Choice of biaxial strain in its plane to reach a specified band gap for CdO (single layer)

The question addressed here is which biaxial strain in its plane gives CdO (single layer) a band gap of 1.05 eV, to within 0.01 eV. Runs are carried out with HSE06 in Quantum ESPRESSO. The geometries used here are not relaxed with the same method as the properties. They come from an earlier relaxation with PBE. The available runs are restricted to -2.4, -1.2, 0, +1.2 and +2.4 %.

At 0 %, the starting point, the result is 0.93 eV.

Too low so far. A second run, needed to establish the direction, is made at +1.2 % and returns 0.89 eV.

Fitting a straight line to the last two results puts the target at roughly -3.6 %. The closest setting that can be used is -2.4 %, and it gives 1.05 eV.

That lies within tolerance of the target of 1.05 eV, and the search stops after three runs.

A summary of the runs, in the order in which they were undertaken, is given in the following table.

| strain (%) | band gap (eV) |
|---|---|
| 0 | 0.93 |
| 1.2 | 0.89 |
| -2.4 | 1.05 |